**Search for a specified maximum instantaneous d-shell moment in crystals that contain platinum**

Which of 9 crystals that contain platinum has a maximum instantaneous d-shell moment of 2.80 μB, within 0.09 μB? We answer this by calculating the maximum instantaneous d-shell moment of one candidate after another with PBEsol+DMFT in w2dynamics. All structures used here were relaxed beforehand with r2SCAN. DMFT describes the paramagnet at 600 K.

Earlier calculations provide the maximum lasting d-shell moment of each candidate, listed as follows.

\begin{tabular}{lrr}
\hline
candidate & structure & max. lasting moment of a d shell (μB) \\
\hline
CoNi2Pt12 & I4/m & 1.68 \\
Pd2Pt7 & P-31m & 0.09 \\
Co2CuPtO4 & P2/m & 0.22 \\
Fe2PtSn & F-43m & 2.66 \\
FeNiPt2 & P4/mmm & 2.81 \\
Fe2NiPt5 & I4/mmm & 2.87 \\
PdPtSi & half-Heusler & 0.00 \\
Co3Pt & Cu3Au type & 1.09 \\
FeNi2Pt & P4/mmm & 2.70 \\
\hline
\end{tabular}

The choice of candidates follows a trend from earlier results for crystals that contain platinum: a larger maximum lasting d-shell moment mostly comes with a larger maximum instantaneous d-shell moment. The calculation begins with Co3Pt and yields 1.73 μB. Being below the target, the result calls for a larger maximum lasting d-shell moment. The next candidate, Fe2PtSn at 2.66 μB, gives 2.82 μB. It is the crystal that was looked for, and the search ends here.